**Search among crystals with the half-Heusler structure for a target minimum direct gap**

Runs with PBE in PySCF 2.15.1 are used to find a crystal with a minimum direct gap of 1.21 eV, within 0.04 eV. There are 9 crystals with the half-Heusler structure to choose from, and they are calculated one at a time. Before these calculations, all structures were relaxed with PBEsol.

The candidates and their known mean atomic mass are listed below.

| candidate | mean atomic mass (u) |
|---|---|
| TiPtSi | 90.34 |
| HfPtSi | 133.89 |
| ScNiSb | 75.14 |
| ScPdSb | 91.05 |
| NbFeSb | 90.17 |
| TiNiSn | 75.09 |
| ScPtSb | 120.60 |
| CeSO | 62.73 |
| ZrPtSi | 104.80 |

Within crystals with the half-Heusler structure, the minimum direct gap is mostly larger where the mean atomic mass is higher. This rule from earlier results directs the search. NbFeSb is calculated first. It gives 1.10 eV. This is below the target. The next crystal is ScPdSb, whose mean atomic mass of 91.05 u is higher. It gives 1.21 eV. The result matches the target of 1.21 eV within the tolerance. The search ends with this crystal.